Selecting a crystal with a set band gap from crystals that contain gallium

Goal: a band gap of 1.6 eV, within 0.1 eV, among 9 crystals that contain gallium. One candidate per run, calculated with PBE0+D3(BJ)-ATM in the unnamed code. Geometries were relaxed with PBEsol in a preceding step.

Candidates and their known mean atomic mass:

| candidate | structure | mean atomic mass (u) |
|---|---|---|
| ScAlGa4In2O12 | P1 | 38.62 |
| Sc3GaN4 | P4/mmm | 32.58 |
| Sc5GaN6 | C2/m | 31.55 |
| Ga4SbP3 | Cm | 61.70 |
| ScGa2InO6 | Cm | 39.52 |
| V2AlGaSe8 | C2 | 69.20 |
| ScAlGa2O6 | P1 | 30.74 |
| AlGa2InO6 | Cm | 37.72 |
| Ga4In8Sb10PN | P3m1 | 102.50 |

Within crystals that contain gallium, candidates with a higher mean atomic mass have mostly shown a smaller band gap in earlier results, which directs the selection.

First, ScAlGa4In2O12 is calculated. Its band gap is 4.6 eV. To lower the result, V2AlGaSe8 is tried, with a higher mean atomic mass of 69.20 u. It gives 1.6 eV. With this crystal the target 1.6 eV is met, and the search ends after two runs.